**Screening crystals of space group C2/m that contain tin by bulk modulus**

Which of the 9 crystals of space group C2/m that contain tin reaches a bulk modulus of 75.6 GPa, within 4.0 GPa, follows from calculations with SevenNet-l3i5 in SevenNet 0.13.0, run for one candidate at a time. Earlier calculations provide the mean nearest-neighbour distance of every candidate. The table shows these values.

| candidate | mean nearest-neighbour distance (Å) |
|---|---|
| CdSnO3 | 2.080 |
| MnRu5Sn6 | 2.655 |
| Sn2Te5 | 2.948 |
| MgAl4SnO8 | 1.905 |
| Zn2CuSnO4 | 1.958 |
| Si6GeSnO16 | 1.799 |
| Al4CdSnO8 | 1.917 |
| Ca2SnTeO6 | 2.154 |
| Co2NiCuSn4 | 2.553 |

The search relies on a trend from earlier results for crystals of space group C2/m that contain tin: where the mean nearest-neighbour distance is larger, the bulk modulus is mostly lower.

Starting with Si6GeSnO16, the search obtains 258.7 GPa. The result exceeds the target. The search moves to a larger mean nearest-neighbour distance and takes Sn2Te5 (2.948 Å), which gives 18.7 GPa. A straight line through the last two results puts the target at a mean nearest-neighbour distance of about 2.676 Å. Among the remaining candidates, MnRu5Sn6 comes nearest (2.655 Å) and gives 124.6 GPa. The search ends without a match. The results so far and the rule that guides the search place the wanted crystal at a mean nearest-neighbour distance between 2.655 Å and 2.948 Å, but no untried candidate falls in that range. The closest result belongs to MnRu5Sn6, at 124.6 GPa.